To find a minimum direct gap of 2.261 eV within 0.100 eV among 13 crystals that contain germanium, the candidates are calculated one by one with LAK in VASP. The structures were taken from an earlier relaxation with PBEsol. Each candidate's mean atomic mass is known in advance and appears in the following table.

| candidate | mean atomic mass (u) |
|---|---|
| Si3Ge3N8 (R3) | 29.6 |
| MgGePN (P3m1) | 35.5 |
| Ge3Sn3N8 (P-6) | 49.0 |
| HfGePbO6 (P2) | 61.6 |
| SiGeO4 (P2_1/c) | 27.5 |
| SiGe (P6_3/mmc) | 50.4 |
| ZrGeO4 (Cmmm) | 38.0 |
| Si2GeSnO8 (C2) | 31.3 |
| GeO2 (C222_1) | 34.9 |
| SiGeO4 (P-42_1m) | 27.5 |
| Si4Ge (R3m) | 37.0 |
| HfIn2GeO7 (Cm) | 53.9 |
| SiGe4Sn3 (P-43m) | 84.3 |

Among crystals that contain germanium, a higher mean atomic mass mostly goes with a smaller value of minimum direct gap, according to earlier results. The search makes use of this.

Starting with SiGe, the minimum direct gap is found to be 1.354 eV. To raise the value, the next candidate is ZrGeO4, with a lower mean atomic mass of 38.0 u. Its result is 2.214 eV. With this result the search for a crystal matching 2.261 eV is complete.